Adjusting thickness of a hydrogen-capped film with (110) faces to reach a chosen ionisation energy in Si (diamond)

At which thickness of a hydrogen-capped film with (110) faces does the ionisation energy of Si (diamond) come to 5.044 eV, within 0.010 eV? Calculations with HSE06, run in VASP 6.6.1, are used to settle this. The geometries entering the workflow had already been relaxed using PBE, not the method of the property calculations. No runs can be made between the listed settings, which are 5.8, 9.7, 13.6 and 17.4 Å.

A first calculation at 5.8 Å yields 5.322 eV. With the starting setting at the edge of what is available and its result above the target, the search can only proceed in one direction. It moves to 13.6 Å, where the calculation returns 5.071 eV. The direction of the last step was right but its size was too small, so 17.4 Å is tried next and gives 5.044 eV. This result lies within the tolerance around the target of 5.044 eV, so the search stops here after three runs.

All of these runs are collected in the following table, in the sequence in which they were carried out.

```
thickness (Å)	ionisation energy (eV)
5.8	5.322
13.6	5.071
17.4	5.044
```